Target volume per atom among crystals that contain scandium

Which of 11 crystals that contain scandium has a volume per atom of 12.39 Å³, to within 0.50 Å³? Calculations with PBE in VASP, one candidate at a time, answer this. For every candidate, the mean atomic mass is known in advance and is listed below.

```
candidate              mean atomic mass (u)
ScZn3Ag4 (Im-3m)                         84
Sc3AlGe (Pm-3m)                          47
ScAlGa4N6 (Cm)                           36
Ca2ScAuO4 (P4/mmm)                       48
Sc2AlRu (P4/mmm)                         54
ScAuSn (half-Heusler)                   120
ScZn3InO6 (R3m)                          41
Sc2Fe2Sn (P4/mbm)                        64
ScAl6Fe6 (Immm)                          42
ScB2N3 (C2/m)                            18
ScAlN2 (I4_1/amd)                        25
```

Earlier results for crystals that contain scandium show that those with a higher mean atomic mass mostly have a larger volume per atom, which guides the choice.

The search begins with ScAlN2, giving 10.16 Å³. Since the value is too low, a crystal with a higher mean atomic mass comes next. That is ScAlGa4N6, at 36 u, and it yields 12.04 Å³. This is the crystal in question, found after two runs.